This search targets an in-plane stress of -7.57 GPa, within 1.00 GPa, for MgGeN2 (P3m1). The variable is the biaxial strain in the (0001) plane, and PBE+D3 calculations in VASP 6.6.1 supply each value. Only the settings -3, -1.5, +1.5 and +3 % enter the calculations, so the answer must come from among them.

At +1.5 %, the first calculation yields 4.25 GPa. The value so far is too high. Since more stretching needs more tensile stress, the search moves to -3 %, which gives -10.61 GPa. A straight line through the last two runs reaches the target at about -2.1 %. The nearest available setting is -1.5 %, and it gives -4.96 GPa. Neither -3 % nor -1.5 % brings the result within the tolerance, although the target of -7.57 GPa lies between their values. The search therefore reports -1.5 % as the closest, with -4.96 GPa, and estimates from a straight line between the two that the target lies at about -2.2 %.